## Locating a chosen volume per atom among crystals that contain germanium

The search concerns 10 crystals that contain germanium, and the goal is a volume per atom of 13.3 Å³, within 0.4 Å³. With PBEsol in VASP 6.6.1, the candidates are calculated one at a time.

For every candidate the mean atomic mass is known in advance. The values are given below.

\begin{tabular}{lrr}
\hline
candidate & structure & mean atomic mass (u) \\
\hline
Ge7Sn & Amm2 & 78.39 \\
VPdGe & P4/nmm & 76.66 \\
Ni2Pt2Si3Ge & I4mm & 83.05 \\
InCdGe & half-Heusler & 99.95 \\
La2ZnSi3Ge3 & Amm2 & 71.70 \\
CeCu2Ge2 & I4/mmm & 82.49 \\
VPd2Pt2Ge & Pmmm & 121.10 \\
HfGeO4 & P2\_1/c & 52.52 \\
GeSn2 & fluorite & 103.35 \\
TaV3Si3Ge & Pmm2 & 61.33 \\
\hline
\end{tabular}

Earlier results for crystals that contain germanium show that those with a higher mean atomic mass mostly have a larger volume per atom. This trend guides the choice of candidates.

Calculated first, VPd2Pt2Ge has a volume per atom of 15.8 Å³. With the last value too high, GeSn2 is taken next, as its mean atomic mass (103.35 u) is lower. The calculation yields 26.9 Å³. Against expectation, the calculation for GeSn2 leads away from the target. Since the mean atomic mass does not account for everything, more candidates have to be tried. Being too high, the value points to a lower mean atomic mass. Accordingly, HfGeO4 (52.52 u) is calculated next, giving 10.8 Å³. A straight line through the last two results puts the target at a mean atomic mass of about 60.41 u. Of the crystals left, TaV3Si3Ge comes nearest, at 61.33 u, and gives 13.7 Å³. Here the target of 13.3 Å³ is met, and the crystal in question has been found after four runs.